Using SIESTA with revPBE, we calculate the ionisation energy of 10 films with (110) faces one at a time, until one reaches 3.61 eV within 0.20 eV. Prior to these calculations, each structure was relaxed using PBE.

Below, each candidate is listed with its band gap from earlier calculations.

| candidate | crystal structure | film | band gap (eV) |
|---|---|---|---|
| SiC(110) | zinc blende | 13.9 Å, H-capped | 1.7 |
| TaBiO4(110) | I4_1/amd | 10.6 Å | 3.0 |
| Pb2SeS(110) | P4/mmm | 6.1 Å | 1.6 |
| KCl(110) | – | 11 Å, K at the surface | 4.7 |
| K3Ag2Cl5(110) | – | 11 Å, Ag at the surface | 2.5 |
| Sc4InN5(110) | I4/mmm | 9.1 Å | 0.9 |
| Ca3BN3(110) | P4/mmm | 5.1 Å | 1.3 |
| K3Na2Cl5(110) | – | 11 Å, Na at the surface | 4.2 |
| TiSiO4(110) | I4_1md | 8.8 Å | 2.3 |
| LaSO(110) | Cmce | 10.9 Å | 1.9 |

The choice is guided by earlier results for films with (110) faces: where the band gap is larger, the ionisation energy is mostly higher as well.

For Pb2SeS(110), the first candidate, the result is 4.38 eV. The value lies above the target. Next is Sc4InN5(110), whose band gap of 0.9 eV is smaller, and it gives 3.52 eV. Here the search ends, since this is the crystal that was looked for.